Screening crystals of space group Amm2 that contain silicon for a given density of states near the Fermi level

Which of 12 crystals of space group Amm2 that contain silicon has a density of states near the Fermi level of 0.49 states/eV per atom, within 0.02 states/eV per atom? The density of states near the Fermi level is calculated with PBE in FLEUR, one candidate at a time.

Each candidate's mean atomic mass is known beforehand:

| candidate | mean atomic mass (u) |
|---|---|
| TiMoSi4 | 42.69 |
| VSi | 39.51 |
| Zr2VPd3Si3 | 70.77 |
| Zr2VRu3Si3 | 68.98 |
| HfTiSi4 | 56.45 |
| WMoSi2Ge2 | 80.20 |
| Zr2VIr3Si3 | 99.37 |
| TaNbSi2 | 82.51 |
| W2MoSiC2 | 85.96 |
| TiWSi4 | 57.34 |
| Zr2VCo3Si3 | 54.94 |
| TaMoSi2Ge2 | 79.72 |

To choose among the candidates, we use what earlier results show for crystals of space group Amm2 that contain silicon: a higher mean atomic mass mostly comes with a lower density of states near the Fermi level. The search begins with Zr2VRu3Si3, whose density of states near the Fermi level is 0.63 states/eV per atom. Since the value lies above the target, we take TaNbSi2, whose mean atomic mass is higher at 82.51 u. Its result is 0.39 states/eV per atom. Through the last two results a straight line suggests a mean atomic mass near 76.87 u. TaMoSi2Ge2, at 79.72 u, is the nearest of the remaining candidates and gives 0.29 states/eV per atom. TaMoSi2Ge2 does not follow the rule of thumb: its result is further from the target. Other factors besides mean atomic mass play a part, so we go on. Since the value lies below the target, we take Zr2VPd3Si3, whose mean atomic mass is lower at 70.77 u. Its result is 0.48 states/eV per atom. This crystal is the one that was looked for, so the search stops here.